Here, DD-r2SCANH calculations in VASP 6.6.1 locate the biaxial strain in the (100) plane that gives Mg2PN3 (Cmc2_1) a minimum direct gap of 6.793 eV to within 0.008 eV. The geometries rest on a prior relaxation with HSE06, a different method from the one used for the values. Only the settings -2.4, -1.2, 0, +1.2 and +2.4 % are available for this search.

The search begins at 0 %, which yields 6.855 eV. The value is too high, and a single run gives no direction, so the next run uses +2.4 %. It yields 6.726 eV.

A straight line through the last two runs reaches the target at about +1.2 %. The nearest available setting is +1.2 %, and it gives 6.797 eV. This result is close enough to 6.793 eV, and the search ends after three runs.